The task is to find the share of Ta replaced by W that gives Ta3NbC3 (R3m) a lattice parameter b of 3.01 Å within 0.01 Å. Each run is a PBEsol calculation in VASP 6.6.1. We can run the calculations at 0, 16.7, 66.7, 83.3 and 100 % and at no other setting.

I started at 83.3 %, which gives 3.03 Å. The value is above the target. With a single point the direction is unknown, so I tried 16.7 % next, which gives 3.10 Å. Since the result moved the wrong way, the search turns around to 100 %. The value there is 3.01 Å. With this result inside the tolerance, the search is complete after three runs.

The runs from the description above, listed in the order they were done:

| share replaced (%) | b (Å) |
|---|---|
| 83.3 | 3.03 |
| 16.7 | 3.10 |
| 100 | 3.01 |